# Finding the thickness of a film with (001) faces at which CaC2 (I4/mmm) attains a target electron affinity

Calculations with the unnamed plane-wave code at the PBEsol level were used to find the thickness of a film with (001) faces for which the electron affinity of CaC2 (I4/mmm) lies within 0.1 eV of 3.8 eV. Only a fixed set of settings could be run, namely 6.3, 9.5, 12.7 and 15.8 Å.

My first calculation was made at 15.8 Å and gave 4.8 eV. At the extreme setting used first, the result came out too high. This left settings on one side only, and the following run, at 12.7 Å, gave 4.6 eV.

The last step went the right way but not far enough, so I continued to 9.5 Å, which gave 4.5 eV. Since the value moved toward the target but fell short, I went further, to 6.3 Å, and obtained 3.8 eV. This falls within the tolerance, and the search was complete.

For reference, every run mentioned in this article appears in the table below, in the sequence in which it was made.

| thickness (Å) | electron affinity (eV) |
|---|---|
| 15.8 | 4.8 |
| 12.7 | 4.6 |
| 9.5 | 4.5 |
| 6.3 | 3.8 |